The task is to identify, among 13 crystals that contain platinum, one with a Debye temperature of 398 K within 8 K. Calculations with PBE in the unnamed plane-wave code are carried out for one candidate at a time.

For all candidates the mean atomic mass is available in advance. The values are as follows.

| candidate | mean atomic mass (u) |
|---|---|
| Al2CoPt (Heusler) | 77.0 |
| In2Pt (I4/mcm) | 141.6 |
| HfPtBi (I4mm) | 194.2 |
| TiPtSi2 (Pmc2_1) | 74.8 |
| Al3NiPt (P3m1) | 66.9 |
| Pt5Rh3 (I4/mmm) | 160.5 |
| LaAl3Pt (I4mm) | 83.0 |
| NiCu2Pt (C2/m) | 95.2 |
| TiPtSi (half-Heusler) | 90.3 |
| FePt3 (Cu3Au type) | 160.3 |
| Al2Cu2Pt (C2/m) | 75.2 |
| FeHgPt2 (P4/mmm) | 161.6 |
| Y2ZnPt (P4/mmm) | 109.6 |

Among crystals that contain platinum, earlier results indicate that a higher mean atomic mass mostly goes with a lower Debye temperature. The selection of candidates is guided accordingly.

The first candidate is TiPtSi, whose Debye temperature comes out as 361 K. Since the value falls short of the target, the next candidate was chosen with a lower mean atomic mass. This is Al3NiPt, at 66.9 u, and the result was 436 K. A straight line through the last two results places the target at a mean atomic mass of about 78.8 u. Of the remaining candidates, Al2CoPt comes nearest, at 77.0 u, and it gave 399 K. This crystal is therefore the one sought, and the search is concluded after three runs.